Choosing biaxial strain in the (100) plane to set the density of ZnAgPt2 (Pmmm)

Using PET-MAD-S 1.6 in UPET, I look for the biaxial strain in the (100) plane at which ZnAgPt2 (Pmmm) reaches a density of 15.491 g/cm³, within 0.030 g/cm³. I can run calculations only at the following settings: -2, -1, 0, +1 and +2 %.

Starting at -1 %, I get 15.371 g/cm³. Result so far: too low. It is known that stretching a crystal usually lowers its density, which points to -2 %. That run gives 15.495 g/cm³. This meets the target within the tolerance, which ends the search after two runs. Exactly 15.491 g/cm³ would lie at roughly -1.97 %, interpolating between runs.